## Biaxial strain in the (0001) plane and the volume per atom of GaInSe2 (P6_3mc)

The runs below seek the biaxial strain in the (0001) plane at which GaInSe2 (P6_3mc) has a volume per atom of 26.4 Å³, within 0.1 Å³. All of them were carried out with PET-OMat-S+D3(BJ) in UPET. Calculations in this data set can be run only at -1.5, -1, -0.5 and 0 %, and no intermediate settings are available.

The initial run is made at -1 % and gives 26.6 Å³.
The value so far was too high, and since stretching a crystal usually gives it more volume, the search moved to -1.5 %, which gave 26.4 Å³.
This is within the tolerance of the target, so the search ended here after two runs.